**Finding a crystal with a given ionisation energy among films that contain caesium**

Among 15 films that contain caesium, we look for one with an ionisation energy of 8.358 eV ± 0.200 eV. Candidates are calculated one by one with HSE06@PBE in GPAW. The geometries come from a prior relaxation with PBE.

The table lists the band gap of each candidate, taken from earlier calculations.

| candidate | crystal structure | film | band gap (eV) |
|---|---|---|---|
| Cs2O(11-20) | R-3m | 4.2 Å | 1.9 |
| CsClO4(001) | F-43m | 16.2 Å | 7.1 |
| CsKBr2(11-20) | R-3m | 9.9 Å | 4.9 |
| CsNa2BO3(100) | Pmmn | 14.7 Å | 3.7 |
| CsKTe3(110) | Cmc2_1 | 6.9 Å | 1.8 |
| CsClO3(100) | Pmn2_1 | 6.6 Å | 6.6 |
| CsTlBrCl(110) | P4mm | 3.4 Å | 4.1 |
| Cs6InAs3(010) | P2_1/m | 12.9 Å | 0.7 |
| Cs3RbAg2Au6Se6(010) | – | 11 Å, Ag at the surface | 1.9 |
| CsGaS2(001) | C2/c | 11.0 Å | 3.7 |
| CsCSN(100) | – | 8 Å, S at the surface | 5.0 |
| Cs2KI3(001) | – | 11 Å, Cs at the surface | 4.7 |
| Cs4RbF5(010) | C2/m | 6.4 Å | 5.8 |
| CsLiBr2(100) | P4/nmm | 13.1 Å | 5.3 |
| CsRbAu2Se2(010) | – | 11 Å, Rb at the surface | 2.4 |

Earlier calculations on films that contain caesium show band gaps and ionisation energies rising mostly together: a larger band gap tends to come with a higher ionisation energy. The search relies on this.

We begin with Cs6InAs3(010). Its ionisation energy comes out as 2.193 eV.

The result lies below the target. A crystal with a larger band gap comes next, CsClO4(001) (7.1 eV), and gives 8.372 eV.

This crystal is the match, and the search concludes.